We want the biaxial strain in the (0001) plane at which the mean nearest-neighbour distance of NbMoN2 (P-3m1) comes to 2.1672 Å, give or take 0.0020 Å, and we are finding it with PBEsol in GPAW. Only -2, -1, 0, +1 and +2 % are open to us as settings for the runs.

At +2 %, the starting point, the result is 2.1933 Å. Our current value is too high, and stretching a crystal usually moves its atoms apart. That tells us which side to search, so the next setting was +1 %, giving 2.1844 Å. A linear estimate from the last two runs points to about -0.9 %. The nearest available setting is -1 %, and it gives 2.1672 Å. We are now within the tolerance of the target, so no further runs are needed. In total the search took three runs.